**Finding the biaxial strain in the (010) plane that gives NaLi2Bi3S6 (C2/m) the wanted density**

At what biaxial strain in the (010) plane does the density of NaLi2Bi3S6 (C2/m) come to 5.16 g/cm³, within 0.02 g/cm³? This is settled by calculations with the unnamed plane-wave code using PBE. In practice this question can only be addressed at -1.5, 0, +1.5 and +3 %, since these are the only settings at which runs are possible.

The search begins at +1.5 %, where the result is 5.10 g/cm³. The result so far was too low, and since stretching a crystal usually lowers its density, the next run used 0 %, which gave 5.21 g/cm³. The search thus closed without success. Between the adjacent settings 0 % and +1.5 % the result passes through the target of 5.16 g/cm³, yet neither of them lies within the tolerance. The nearer is 0 %, which gives 5.21 g/cm³, and linear interpolation between the two results points to a setting of about +0.7 %.